Dependence of the density of SiO2 (rutile) on biaxial strain in the (100) plane

The question is which biaxial strain in the (100) plane gives SiO2 (rutile) a density of 4.265 g/cm³, allowing 0.005 g/cm³. It is settled by PET-OMAD-S+D3(BJ) calculations in UPET. Calculations are available only at the following settings: -1, -0.5, 0, +0.5 and +1 %.

The search begins at 0 %, with a result of 4.286 g/cm³. So far the result is too high, and stretching a crystal usually lowers its density. The search therefore moves to +0.5 %, which gives 4.262 g/cm³. Here the result is close enough to 4.265 g/cm³ to fall within the tolerance, which ends the search. Interpolation between the runs places an exact 4.265 g/cm³ at roughly +0.437 %.